We look for the strain along [001] under uniaxial stress that brings the mean nearest-neighbour distance of SnP (rock salt) to 2.67 Å, within 0.01 Å, using PBEsol calculations in VASP. Only the settings -4.5, -3, -1.5 and 0 % are available for runs.

The search starts at 0 %, which gives 2.76 Å. The result so far is too high. As stretching a crystal usually moves its atoms apart, the search moves to −3 %, which yields 2.68 Å. This lies within the tolerance of the target, so no further run is needed. Total: two runs.